### Biaxial strain in the (001) plane as a control on the volume per atom of LaPd3 (Cu3Au type)

My aim in this section is to find the biaxial strain in the (001) plane at which LaPd3 (Cu3Au type) attains a volume per atom of 18.11 Å³, to within 0.03 Å³. The calculations were done with r2SCAN, using the unnamed code. Calculations are available only at the following settings: -3.6, -2.4, -1.2 and 0 %.

A first calculation at -3.6 % yields 17.87 Å³.

The value so far is too low. Since stretching a crystal usually gives it more volume, I move to -2.4 %, which gives 18.12 Å³. That is close enough to 18.11 Å³, and the search is complete.